# Finding the biaxial strain in the (001) plane at which TiB (Pnma) reaches a target volume per atom

For TiB (Pnma), the biaxial strain in the (001) plane is varied until the volume per atom comes to 10.632 Å³, within 0.020 Å³. The calculations use PET-OMat-S in UPET. The available settings are -0.5, 0, +0.5 and +1 %, and runs at any other setting are not possible.

Run 1, at -0.5 %: 10.598 Å³. The current value is too low. Since stretching a crystal usually gives it more volume, the next run uses 0 %, which gives 10.682 Å³. The search ends without a match. Interpolating linearly between -0.5 % and 0 % puts 10.632 Å³ near -0.30 %, but no available setting lies there. -0.5 % comes closest, at 10.598 Å³.